Using PBEsol in VASP, the density of states near the Fermi level is calculated for candidates from a set of 11 crystals that contain niobium, one after another, until one reaches 0.435 states/eV per atom within 0.020 states/eV per atom. The following table summarizes the volume per atom of the candidates, as obtained in earlier calculations.

```
candidate	volume per atom (Å³)
Nb3Co3Si2Ge (P-6)	13.3
NbZn2Fe (P4/mmm)	13.9
TaNbW2 (P2/m)	16.5
NbSnO4 (R-3m)	10.7
Nb2Si2CN (P4mm)	11.4
TaNb3N4 (C2/m)	10.5
Nb4C3 (R3m)	12.2
TaNbMo2 (Cmmm)	16.3
NbAlRhRu (P4mm)	14.3
Nb5WMo4 (P4/mmm)	16.3
BaNb2SnO6 (P4/mmm)	13.3
```

Earlier results for crystals that contain niobium show that those with a larger volume per atom mostly have a higher density of states near the Fermi level. This guides the choice of candidates.

The first calculation is made for Nb3Co3Si2Ge and yields 0.843 states/eV per atom. The value exceeds the target. The next choice is TaNb3N4, which has a smaller volume per atom of 10.5 Å³, and the calculation gives 0.427 states/eV per atom. This is close enough to the target of 0.435 states/eV per atom, and the search among the crystals ends here.